The question is which of 11 crystals that contain vanadium has a quasiparticle mass enhancement of 1.21, within 0.01. We calculate the quasiparticle mass enhancement with PBEsol+DMFT in w2dynamics, one candidate at a time. We did not relax the structures with the same method. They had been relaxed with r2SCAN before these calculations. DMFT describes the paramagnet at 600 K.

The table below lists the maximum instantaneous d-shell moment of each candidate, taken from earlier calculations.

| candidate | structure | max. instantaneous moment of a d shell (μB) |
|---|---|---|
| VSe | WC type | 2.045 |
| HfV2SiC4 | P3m1 | 1.732 |
| V2AlN | P6_3/mmc | 1.839 |
| VGa | Cmcm | 1.950 |
| VRh6Sb | P4/mmm | 1.843 |
| V2W3N5 | P-6m2 | 1.729 |
| VIr3 | Cu3Au type | 1.817 |
| TaVSi2As2 | P4mm | 1.799 |
| VRh3 | Cu3Au type | 1.859 |
| V7Ru | I4/mmm | 1.914 |
| VWB2 | Amm2 | 1.751 |

For crystals that contain vanadium, previous results suggest that the maximum instantaneous d-shell moment and the quasiparticle mass enhancement tend to rise together: a larger maximum instantaneous d-shell moment mostly means a larger quasiparticle mass enhancement. The search makes use of this.

1. We started with V2W3N5, which gives 1.14.
2. The result is below the target, which points to a crystal with a larger maximum instantaneous d-shell moment. Next is TaVSi2As2 (1.799 μB), giving 1.10.
3. Here the rule of thumb fails. TaVSi2As2 moves away from the target, so more than the maximum instantaneous d-shell moment matters. Since the value is too low, we picked VRh3, which has a larger maximum instantaneous d-shell moment of 1.859 μB. The result is 1.20.

This crystal is the one we were looking for, so the search stops here.